Matching a required formation energy within crystals that contain nitrogen

There are 8 crystals that contain nitrogen to choose from, and the goal is a formation energy of -1.0017 eV/atom within 0.0600 eV/atom. Candidates are calculated in turn with vdW-DF-cx in SIESTA. Here is the volume per atom of each candidate, taken from earlier calculations:

| candidate | volume per atom (Å³) |
|---|---|
| HgSe3N (C2/m) | 21.9 |
| HfTi2CN2 (I4/mmm) | 10.5 |
| Al3PN2 (P3m1) | 13.5 |
| TiWN2 (Pmm2) | 9.8 |
| TiMo3CN3 (P3m1) | 9.9 |
| Zn2NCl (P3m1) | 16.5 |
| TaWN (P3m1) | 12.8 |
| Cu4BN2Cl (P4/mmm) | 12.0 |

Among crystals that contain nitrogen, a larger volume per atom has mostly gone with a higher formation energy in earlier results, so the next candidate is chosen accordingly. For TaWN, the first candidate, the result is -0.5931 eV/atom. The result is above the target, so I moved to a crystal with a smaller volume per atom, namely TiMo3CN3 at 9.9 Å³. It gives -1.0287 eV/atom. That is within the tolerance, so this crystal is the one being looked for.